## Biaxial strain in the (001) plane that gives AlB2PN2 (I-4m2) the wanted in-plane stress

For AlB2PN2 (I-4m2), the in-plane stress depends on the biaxial strain in the (001) plane. This search finds the biaxial strain in the (001) plane that gives an in-plane stress of 4.4 GPa, within 1.0 GPa. The calculations are done with PBEsol in Quantum ESPRESSO. Only the settings -2.4, -1.2, +1.2 and +2.4 % are available for runs.

The first run is at -2.4 %. It gives -10.7 GPa. The value so far is too low. Since more stretching needs more tensile stress, the next setting is taken from the side this points to. That setting is -1.2 %. It gives -5.1 GPa. The linear estimate through the two latest points is +0.8 %. Rounded to an available setting, this is +1.2 %. The calculation there gives 4.7 GPa. The result is close enough to the target. The search finishes after three runs.